The question for Cd6SeS5 (Cm) is at which share of S replaced by Te its maximum zone-centre vibration frequency reaches 252.65 cm⁻¹, within 3.00 cm⁻¹. We answer it with PET-OMat-S calculations in UPET. Keep in mind that the calculations can only be done at 40, 60, 80 and 100 %.

First up is 40 %, giving 258.30 cm⁻¹.

Too high at the very first setting, which was already at the edge of the range. So the search can only continue on one side, and 80 % is the next stop. It returns 233.95 cm⁻¹.

We now have the target bracketed by 40 % and 80 %. Next is 60 %, between them, giving 251.46 cm⁻¹.

This one is within tolerance. 60 % gives 251.46 cm⁻¹ against a target of 252.65 cm⁻¹, found in three runs.

Interpolated between runs, the setting for exactly 252.65 cm⁻¹ comes to about 56.5 %.

The runs described above are gathered in the following table, listed in the order they were run.

<table>
<tr><th>share replaced (%)</th><th>max. vibration at Γ (cm⁻¹)</th></tr>
<tr><td>40</td><td>258.30</td></tr>
<tr><td>80</td><td>233.95</td></tr>
<tr><td>60</td><td>251.46</td></tr>
</table>